Using HSE06@PBE in GPAW 26.7.0, we compute the band gap of 10 crystals that contain barium one by one until a candidate reaches 1.683 eV within 0.200 eV. All calculations use structures that we first relax with LDA. We list the known mean atomic mass of the candidates below.

| candidate | structure | mean atomic mass (u) |
|---|---|---|
| BaSrZr2O6 | Amm2 | 50.34 |
| BaCO3 | Pnma | 39.47 |
| BaSrZr2O6 | Pmm2 | 50.34 |
| Ba4ZrSnO8 | C2/m | 63.37 |
| BaClF | P4/nmm | 63.93 |
| BaCaZr2O6 | Pm | 45.59 |
| BaSrZr2O6 | P4/mmm | 50.34 |
| BaCa2As2 | P-3m1 | 73.47 |
| BaCa2Sb2 | P-3m1 | 92.20 |
| BaCa2Bi2 | P-3m1 | 127.09 |

The choice of candidates follows a trend seen in earlier results for crystals that contain barium. In these, a higher mean atomic mass usually comes with a smaller band gap.

Our first calculation, for Ba4ZrSnO8, gives 5.081 eV. Since the result is too high, the next candidate has a higher mean atomic mass. BaCa2Bi2 (127.09 u) gives 1.601 eV. With this result inside the tolerance, the search identifies this crystal and concludes after two runs.